Among 13 crystals that contain potassium, I looked for one with a band gap of 7.78 eV, within 0.30 eV, calculating the band gap with r2SCAN in VASP for one candidate at a time.

For each candidate, the volume per atom has been calculated previously and is given in the following table.

```
candidate	structure	volume per atom (Å³)
K2IF	R-3m	29.8
KMgI3	cubic perovskite	39.3
KY3F10	Fm-3m	13.7
KBr	P6_3/mmc	44.8
KSrBr3	cubic perovskite	41.9
K2Br3	P-3m1	35.8
KBr	NiAs type	36.2
KF	NiAs type	18.8
KSc	P2_13	39.0
KF	rock salt	18.8
KBr	rock salt	36.1
K2Cd	I4/mmm	49.8
KNaF2	R-3m	15.1
```

In earlier results for crystals that contain potassium, the volumes per atom and band gaps mostly move in opposite directions, a larger volume per atom going with a smaller band gap. I used this when choosing among the candidates.

Starting with KF (rock salt), I obtained a band gap of 6.91 eV.

As the value was too low, I moved to KNaF2, whose volume per atom of 15.1 Å³ is smaller. It gave 6.99 eV.

Since this falls short of the target, I turned to a crystal with a smaller volume per atom, namely KY3F10 (13.7 Å³), and obtained 7.62 eV.

This is the crystal sought. The search took three runs in total.